Among 8 crystals of space group P6_3mc, I searched for one with a minimum optical phonon frequency of 33.20 cm⁻¹, within 0.70 cm⁻¹. The calculations used rev-vdW-DF2 in CP2K, one candidate per run.

Each candidate's volume per atom is known from earlier calculations, as follows:

| candidate | volume per atom (Å³) |
|---|---|
| SnS2 | 23.30 |
| KSnP | 30.20 |
| KSnAs | 32.42 |
| ZrTeSe | 28.59 |
| WSeS | 19.42 |
| KSnSb | 37.58 |
| WS2 | 17.84 |
| MoSeS | 19.45 |

The choice was guided by earlier results for crystals of space group P6_3mc. In those, a larger volume per atom mostly came with a higher minimum optical phonon frequency.

I started with ZrTeSe, which gives 16.16 cm⁻¹. The value is too low. Next came KSnSb, with a larger volume per atom of 37.58 Å³. That gives 33.36 cm⁻¹. This is the one. The search among the crystals stops here.